Using PBEsol in the unnamed code, we looked for the pressure at which the density of Nb (bcc) equals 8.91 g/cm³ to within 0.02 g/cm³. Only the settings -2, -1, 0, 0.9, 2.1, 4.5, 9, 15, 22.5 and 30 GPa are available for runs, so the search is limited to these.

A first run at 9 GPa comes out at 9.22 g/cm³.

Our current value is too high. Physics points the way here: pressure raises the density. Following that, we moved to 2.1 GPa and obtained 8.91 g/cm³.

The result is within the tolerance, which completes the search after two runs.